This search aims to find which of 13 crystals that contain chlorine reaches a mean nearest-neighbour distance of 2.7013 Å, to within 0.0400 Å. The calculations use PET-OMat-S in UPET, one crystal after another.

What is known beforehand is the mean atomic mass of each crystal, listed in the table below.

| candidate | mean atomic mass (u) |
|---|---|
| AuTe2Cl (Cmcm) | 121.9 |
| Na3AuCl4 (I4/mmm) | 51.0 |
| VClF2 (P4/mmm) | 31.1 |
| Mg2PCl (P-4m2) | 28.8 |
| BaHfCCl (R3m) | 90.8 |
| ScAlBr5Cl (P1) | 63.4 |
| Ga2PCl (R-3m) | 51.5 |
| Sr2Zr2P3Cl3 (Amm2) | 55.7 |
| KClO4 (F-43m) | 23.1 |
| YClO (P4/nmm) | 46.8 |
| KZn2BCl2O3 (R32) | 33.3 |
| SrCaAsCl (Pmmm) | 59.5 |
| Na2Ta2P3Cl3 (Amm2) | 60.7 |

Among crystals that contain chlorine, the mean atomic mass and the mean nearest-neighbour distance tend to rise together in earlier results, so a higher mean atomic mass points to a larger mean nearest-neighbour distance. This helps decide where to look.

First in line is YClO, with a calculated mean nearest-neighbour distance of 2.5329 Å. Since the value is below the target, the search moves to a crystal with a higher mean atomic mass, namely SrCaAsCl (59.5 u), which gives 2.9187 Å. A linear estimate places the target at a mean atomic mass of around 52.3 u, so the next candidate is Ga2PCl, whose mean atomic mass is 51.5 u. It gives 2.6562 Å. Being too low, the result points towards a higher mean atomic mass, so Sr2Zr2P3Cl3 is tried next. Its mean atomic mass is 55.7 u, and it yields 2.6829 Å. That falls inside the tolerance, so this is the crystal the search set out to find.